Tuning the mean nearest-neighbour distance of Zr2HfPb3O9 (P3m1) by biaxial strain in the (0001) plane

The mean nearest-neighbour distance of Zr2HfPb3O9 (P3m1) is to reach 2.1112 Å, within 0.0010 Å, by a suitable choice of biaxial strain in the (0001) plane. Calculations with PBEsol in GPAW 26.7.0 find it. We may compute the crystal at -1.5, 0, +1.5 and +3 % and at no other setting.

The first run, at -1.5 %, gives 2.0958 Å.

Because stretching a crystal usually moves its atoms apart, a result that is too low calls for 0 % next. It gives 2.1030 Å.

A linear estimate gives about +1.7 %. The nearest setting that can be run is +1.5 %. It gives 2.1116 Å.

Close enough to 2.1112 Å, within the tolerance. Done.

The runs are listed below in the order in which they were made.

```
strain (%)  mean nearest-neighbour distance (Å)
-1.5                                     2.0958
0                                        2.1030
1.5                                      2.1116
```